We search 10 crystals that contain aluminium for a shear modulus of 11.0 GPa within 2.0 GPa. The shear modulus of each candidate is calculated separately with PET-OMat-S in UPET.

Earlier calculations provide the mean nearest-neighbour distance for every candidate. The following table collects these values.

| candidate | structure | mean nearest-neighbour distance (Å) |
|---|---|---|
| AlGaInP3 | P3m1 | 2.425 |
| Al3GaInSb5 | Pm | 2.709 |
| Al4Co2CuPt | P1 | 2.431 |
| Al2CoCu | Pmc2_1 | 2.466 |
| AlIn3N4 | Pm | 2.039 |
| Al4NiCu3 | R3 | 2.459 |
| Al6Ag2As3PTe4 | Fmm2 | 2.549 |
| Al2CoCu7 | Pm | 2.506 |
| AlSb | Cmcm | 2.789 |
| Al4As2PN | Cm | 2.175 |

Earlier results are available for crystals that contain aluminium. They show that the shear modulus mostly falls as the mean nearest-neighbour distance rises, so a larger mean nearest-neighbour distance points to a lower shear modulus. This guides the selection.

The first candidate is Al2CoCu, with a shear modulus of 49.4 GPa.

This result is too high, so the next candidate should have a larger mean nearest-neighbour distance. It is AlSb, with a mean nearest-neighbour distance of 2.789 Å, and gives 11.0 GPa.

This crystal meets the target within the tolerance. The search is complete.